### Finding a crystal with a chosen density among crystals that contain aluminium

The task is to find, among 10 crystals that contain aluminium, a crystal whose density is 5.7 g/cm³ within 0.1 g/cm³. The calculations use PBE in SIESTA. They are done one candidate at a time.

The mean atomic mass is available for all candidates:

```
candidate         structure  mean atomic mass (u)
Al2GaIn3As3N3            Cm                 61.24
AlGa4As4P               R3m                 63.65
ZnAlCo         half-Heusler                 50.43
AlCuAg                  R3m                 66.13
Al2CuPd               P-3m1                 55.98
TiAl                   Pnma                 37.42
AlGa2AuP4                Pm                 60.91
AlInSbP                 R3m                 73.63
AlCu2Pt               I-4m2                 87.29
AlHO2                  Pnma                 15.00
```

Among crystals that contain aluminium, a higher mean atomic mass mostly goes with a higher density. Earlier results show this. It guides which candidate to try next.

Starting with AlHO2, we obtain 3.3 g/cm³.

The last result is too low. So the next candidate has a higher mean atomic mass: TiAl, at 37.42 u. It gives 3.8 g/cm³.

Too low. The next choice is Al2CuPd, whose mean atomic mass is higher, at 55.98 u. Its result is 5.7 g/cm³.

This is the crystal we wanted. No further candidates are needed.